This exercise finds the thickness of a film with (010) faces giving HfTiN (Cmmm) a work function of 3.788 eV, within 0.009 eV. All runs are PBEsol calculations in VASP 6.6.1. The choice of settings is limited to 3.7, 7.5, 11.2 and 15 Å.

Starting at 11.2 Å gives 3.616 eV. This is too low, and one run does not show which way to go. A second run at 7.5 Å gives 3.620 eV. The direction was right, the step too short. Going further to 3.7 Å gives 3.787 eV. This meets the target of 3.788 eV within the tolerance, and the search stops.